### Selecting from crystals of space group R3m by Young's modulus

Target: a Young's modulus of 110 GPa, tolerance 6 GPa, among 11 crystals of space group R3m. The calculations use SevenNet-0 in SevenNet and treat one candidate at a time. The volume per atom of each candidate is known from earlier calculations and appears below.

```json
[
  {"candidate": "LuAlO3", "volume per atom (Å³)": 11.43},
  {"candidate": "B2PN", "volume per atom (Å³)": 8.74},
  {"candidate": "Mg2Cu3O5", "volume per atom (Å³)": 11.90},
  {"candidate": "Zn2CuGeO4", "volume per atom (Å³)": 12.50},
  {"candidate": "Al7Sb2As2P3", "volume per atom (Å³)": 23.85},
  {"candidate": "ZrHf2NbO8", "volume per atom (Å³)": 10.93},
  {"candidate": "Si3Sn", "volume per atom (Å³)": 23.45},
  {"candidate": "Mg2Zn3Cd2O7", "volume per atom (Å³)": 13.61},
  {"candidate": "GaB4AsP4", "volume per atom (Å³)": 13.64},
  {"candidate": "AlInBiSb", "volume per atom (Å³)": 35.24},
  {"candidate": "ZrHfWMo3", "volume per atom (Å³)": 18.41}
]
```

In crystals of space group R3m, a larger volume per atom usually comes with a lower Young's modulus, according to earlier results. The search relies on this.

The first calculation treats Al7Sb2As2P3 and yields 68 GPa. Since the value is too low, we choose ZrHfWMo3, whose volume per atom is smaller at 18.41 Å³. Its result is 107 GPa. That is within the tolerance, so this crystal is the one sought. The search stops here.